## Locating a prescribed band gap within crystals of space group P3m1

This section searches 12 crystals of space group P3m1 for a band gap of 3.40 eV, with a tolerance of 0.10 eV. The calculations use vdW-DF-C09 in SIESTA and proceed candidate by candidate. A separate relaxation with r2SCAN supplied the crystal structures.

The candidates and their known mean atomic masses appear in the table.

| candidate | mean atomic mass (u) |
|---|---|
| Hf3TiAl2C2 | 82.7 |
| AlGaBN3 | 24.9 |
| Ir7Si2Ge2 | 140.6 |
| Pd7Si2Ge2 | 86.0 |
| GaB2N3 | 22.2 |
| Al5InN6 | 27.8 |
| MgZnSe2 | 61.9 |
| AlB2N3 | 15.1 |
| KMgBiH6 | 30.9 |
| AlB5N6 | 13.8 |
| ScAlBN3 | 20.8 |
| Zr3HfRe8 | 161.8 |

Among crystals of space group P3m1, a higher mean atomic mass has in earlier results mostly gone together with a smaller band gap. The search draws on this tendency. A first calculation for GaB2N3 gives a band gap of 2.71 eV. The result falls short of the target. We therefore turn to AlB5N6, whose mean atomic mass of 13.8 u is lower. Its value is 3.34 eV. This meets the target of 3.40 eV within the tolerance. The crystal sought has been found after two runs.